# Screening crystals of 5 elements for a target band gap

Among 12 crystals of 5 elements, we seek one whose band gap equals 1.40 eV within 0.20 eV, evaluating the candidates one after another with r2SCANh in VASP. The calculations start from structures that had already been relaxed with r2SCAN.

The candidates and their known mean atomic mass are listed below.

```
candidate	structure	mean atomic mass (u)
RbKInAgCl6	F-43m	56.00
Zn2CdHg3Te3S3	Cm	110.33
In2CuAgTe2Se2	C2	101.77
Na2ScPCO7	P2_1/m	20.49
Mg2Zn3Cd2HgTe8	Cm	105.69
Mg2ZrHfTi2O10	Cm	35.88
Cu4Hg2GeSnSe8	Amm2	92.40
AlGa3InAs4P	Cm	68.16
RbKInCuCl6	F-43m	51.56
AlGaIn3As4P	Cm	77.18
YZn2InSi2N6	P1	39.56
Ba4ZrTiSn2O12	I4/mmm	55.89
```

For crystals of 5 elements, earlier results indicate that the band gap is mostly smaller where the mean atomic mass is higher, and the search made use of this. The search starts with In2CuAgTe2Se2, for which the band gap is 0.74 eV. The value falls short of the target, so the next candidate has a lower mean atomic mass. This is AlGaIn3As4P, with 77.18 u, and it gives 1.19 eV. Following a linear estimate of about 65.70 u for the mean atomic mass, we choose AlGa3InAs4P, the closest remaining candidate at 68.16 u, and obtain 1.52 eV. The search thus ends with this crystal as the one that was sought.